Task: search 12 single layers for an ionisation energy of 6.73 eV within 0.10 eV, running r2SCAN in VASP 6.6.1 for one candidate at a time.

Start from band gap, known for each candidate from earlier calculations.

| candidate | band gap (eV) |
|---|---|
| GeAs | 1.8 |
| GeCl2 | 3.0 |
| CaMg2Cl6 | 6.2 |
| BiCl3 | 3.8 |
| InCl | 3.3 |
| Zn3SiPb2Cl18 | 1.8 |
| InBr | 2.9 |
| Zr2Hf2Te3Se4S | 0.3 |
| CdCl2 | 4.7 |
| BaBi2Te4 | 1.4 |
| Bi2S2O | 2.3 |
| HfBr2 | 1.0 |

Use the trend found earlier for single layers: a larger band gap mostly means a higher ionisation energy.

1. Calculating InBr first yields an ionisation energy of 5.38 eV.
2. This is too low, so a crystal with a larger band gap comes next: BiCl3, with a band gap of 3.8 eV. It gives 8.03 eV.
3. A straight line through the last two results puts the target at a band gap of about 3.4 eV. Of the crystals left, InCl comes nearest (3.3 eV), and it gives 5.61 eV.

Solution. To reach 6.73 eV, the wanted crystal would need a band gap between 3.3 eV and 3.8 eV, as follows from the results and the search rule. No untried candidate falls in this interval, and the search closes here. The closest value obtained was 5.61 eV, for InCl.